Here the target is a density of 17.819 g/cm³ for Pt3Ge (C2/m), within 0.050 g/cm³, and the quantity we vary is the pressure. Calculations are done with PBE in CP2K 2026.2. Keep in mind that calculations are available only at 0, 3, 6 and 12 GPa, so the answer has to be one of these settings.

We start at 0 GPa and obtain 17.328 g/cm³.

So far the result is too low. Recall that pressure raises the density. Following that, we try 6 GPa next and obtain 17.823 g/cm³.

The result lies within the tolerance, and we are done.